The question is which of 12 crystals that contain lutetium has a band gap of 3.14 eV, within 0.20 eV. It is answered by calculating the band gap of the candidates one by one, with AM05 in SIESTA. The crystal structures used here had been relaxed beforehand with a different method, PBEsol. Each candidate has a known mean atomic mass, and these values are listed in the following table.

| candidate | structure | mean atomic mass (u) |
|---|---|---|
| LuVO4 | I4_1/a | 48.32 |
| LuRuB | P-62m | 95.62 |
| LuNi2Sn | Heusler | 102.77 |
| LuNi2B2C | I4/mmm | 54.33 |
| LaLuAl2O6 | Fm-3m | 46.38 |
| LuYO3 | P6_3/mmc | 62.37 |
| Lu2Si2O7 | C2/m | 47.10 |
| Lu2ZnO4 | I4/mmm | 68.47 |
| LuIn3 | Cu3Au type | 129.86 |
| LaLuO3 | P-3m1 | 72.38 |
| LaLuO3 | P3m1 | 72.38 |
| LuPd2Sn | Heusler | 126.63 |

The choice of candidates can be guided by earlier results for crystals that contain lutetium. In those, the band gap was mostly smaller when the mean atomic mass was higher.

First, Lu2ZnO4 is calculated, and a value of 0.74 eV is found.

The result lies below the target. For this reason LaLuAl2O6 is taken next, as its mean atomic mass is lower (46.38 u). A value of 3.20 eV is obtained.

This crystal is therefore the one that was looked for, and the search is complete.